The aim is to find which of 13 zirconium vacancies has a defect formation energy of 4.6 eV, within 0.2 eV. The defect formation energy is calculated for one candidate at a time with PET-OMAD-S in UPET 0.3.1.

Earlier calculations provide the outward shift of the neighbours of each candidate, as listed below.

| candidate | crystal structure | defect | mean outward shift of neighbours (Å) |
|---|---|---|---|
| Zr3HfCN3 | R3m | Zr vacancy (site 2 of 3), cell of 31 atoms | 0.08 |
| Zr3CN2 | I4/mmm | Zr vacancy (next to 4 C and 2 N), cell of 29 atoms | 0.07 |
| ZrCuSiP | P4/nmm | Zr vacancy, cell of 31 atoms | -0.03 |
| ZrAl2 | P6_3/mmc | Zr vacancy, cell of 35 atoms | 0.00 |
| Zr3NbC4 | R-3m | Zr vacancy (site 1 of 2), cell of 31 atoms | 0.07 |
| Zr4Al3 | P6/mmm | Zr vacancy (8-fold site), cell of 27 atoms | -0.07 |
| Zr3Hf2N5 | C2/m | Zr vacancy (site 1 of 2), cell of 29 atoms | 0.07 |
| ZrHfN | Pmn2_1 | Zr vacancy, cell of 23 atoms | 0.13 |
| ZrTaSi2 | R-3m | Zr vacancy, cell of 27 atoms | -0.41 |
| ZrNbN2 | P-6m2 | Zr vacancy, cell of 35 atoms | 0.05 |
| ZrNbCN | P4/mmm | Zr vacancy, +3.6% biaxial strain in the (001) plane, cell of 31 atoms | 0.04 |
| ZrAs2 | Pnma | Zr vacancy, cell of 23 atoms | -0.02 |
| Zr3Ta3Al2C4 | P-3m1 | Zr vacancy (6-fold site), cell of 35 atoms | 0.06 |

For zirconium vacancies, earlier results show that a larger outward shift of the neighbours mostly goes with a higher defect formation energy, and the choice of candidates followed this trend.

The first candidate is the Zr vacancy in Zr3HfCN3, and its defect formation energy comes out as 5.4 eV. Too high, so a crystal with a smaller outward shift of the neighbours is tried: the Zr vacancy in ZrNbCN, at 0.04 Å, which gives 4.7 eV. This is within the tolerance, and the search ended after two runs with this crystal.